# Screening crystals that contain silicon for a chosen effective electron mass

This search covers 11 crystals that contain silicon. The target is an effective electron mass of 0.121 mₑ, within 0.020 mₑ, and each candidate gets its own PBEsol run in Quantum ESPRESSO. For each candidate, the band gap is known from earlier calculations:

| candidate | structure | band gap (eV) |
|---|---|---|
| Hf2SiGeO8 | I-4 | 4.6 |
| SiSe2 | P6_222 | 0.9 |
| HfSi2Ge2Sn3O16 | P1 | 3.0 |
| ZrHfSiO6 | P1 | 4.7 |
| MgSiO3 | R-3 | 6.0 |
| CsAlSiO4 | P1 | 4.0 |
| MgAu2SiSe3S | Cm | 0.4 |
| ZnGa6SiN8 | P-42m | 1.7 |
| CdSiH2O4 | Pm | 2.3 |
| Ba2SrAl3Si3H3 | R3 | 0.6 |
| Si3SnO8 | P3 | 3.4 |

Earlier results show a trend for crystals that contain silicon. A larger band gap usually comes with a larger effective electron mass. We choose candidates with this in mind.

For Si3SnO8, the first candidate, the effective electron mass is 0.752 mₑ.

This is too high, so we pick a crystal with a smaller band gap: MgAu2SiSe3S, at 0.4 eV. It gives 0.118 mₑ.

The result meets the target of 0.121 mₑ, so this is our crystal.